## The biaxial strain in the (0001) plane at which HfSe2 (CdI2 type) attains a chosen minimum direct gap

Here the question is at which biaxial strain in the (0001) plane the minimum direct gap of HfSe2 (CdI2 type) comes to 1.372 eV (within 0.010 eV). Calculations with PBE+D3(BJ) in GPAW 26.7.0 provide the answer. Runs are available at 0, +1, +2 and +3 % and at no other settings.

The first run, at +1 %, gives 1.289 eV. The result is below the target, but from one run the direction to take is unclear. A run at 0 % gives 1.366 eV. This is close enough to 1.372 eV to satisfy the tolerance, and the search stops at this point.